## Locating a wanted minimum direct gap among crystals that contain hydrogen

To find a minimum direct gap of 1.2 eV, within 0.2 eV, among 11 crystals that contain hydrogen, we evaluate the candidates one at a time with PBE in GPAW. We take the geometries from an earlier relaxation with PBEsol. The table below lists the mean atomic mass of each candidate, which is already known.

| candidate | mean atomic mass (u) |
|---|---|
| RbLiH2O2 (Pm) | 21 |
| SrAlGeH (P3m1) | 47 |
| LaYH6O6 (P-6) | 24 |
| LiAgH2 (R-3m) | 29 |
| Sr2MgH6 (P-3m1) | 23 |
| Y2HSe2I (Pmm2) | 77 |
| KH (rock salt) | 20 |
| K2MgH2F2 (I4/mmm) | 20 |
| LiV2HO6 (R3) | 21 |
| GaHO2 (Pmn2_1) | 26 |
| KHSO4 (P2_1/c) | 19 |

The choice follows a trend from earlier results for crystals that contain hydrogen: those with a higher mean atomic mass mostly have a smaller minimum direct gap. We begin with K2MgH2F2 and obtain 4.9 eV. Since the value is too high, the search moves to SrAlGeH, whose mean atomic mass is higher at 47 u. Its result is 1.3 eV. With this result, the search has found the crystal it looks for.